### Selecting among crystals of space group Pmc2_1 by bulk modulus

Among 10 crystals of space group Pmc2_1, we seek one whose bulk modulus is 332 GPa within 7 GPa, calculating candidates one by one with SevenNet-l3i5 in SevenNet 0.13.0. The following table collects the volume per atom of each candidate from earlier calculations.

```
candidate,volume per atom (Å³)
BaNa2CdSb2,32.00
TaIr2MoSi2,14.72
PdPtGe2,16.83
WMoN2,10.36
CoPtGe2,14.95
MnCrAs2,14.65
La4Se3SO2,25.36
Ru2AsP,14.89
ZnCdO2,14.60
Ru2SiP,13.74
```

For crystals of space group Pmc2_1, earlier results link a larger volume per atom with a lower bulk modulus in most cases, which indicates where to look next.

The first candidate is CoPtGe2, with a bulk modulus of 142 GPa. Since the result falls short of the target, the next choice is Ru2SiP, whose volume per atom of 13.74 Å³ is smaller. It yields 121 GPa. The result for Ru2SiP moved away from the target, against the rule of thumb, so the volume per atom is not all that matters. The search continues. With the result below the target, the search moves to a smaller volume per atom and takes WMoN2 (10.36 Å³), which gives 332 GPa. With this result the crystal sought is found, and no further candidates are examined.